**Finding the share of Ag replaced by Na that gives TaAg2SbO6 (R-3) a chosen lattice parameter c**

The question here is which share of Ag replaced by Na brings the lattice parameter c of TaAg2SbO6 (R-3) to 13.8381 Å, with a tolerance of 0.0090 Å. The runs were done with PBE in VASP 6.6.1. The set of possible settings is limited to 0, 25, 50, 75 and 100 %.

At 100 %, the first result is 13.6540 Å. Since the first run already used a setting at the edge of the range and gave too low a value, only one direction is left. The run with 75 % gives 13.6937 Å. Still short of the target, so we move on to 25 %, which gives 13.7852 Å. That moved toward the target but not far enough. The next run, at 0 %, gives 13.8387 Å. This is within the tolerance, so the search ends here. If we interpolate between the runs, 13.8381 Å itself corresponds to about 0.3 %.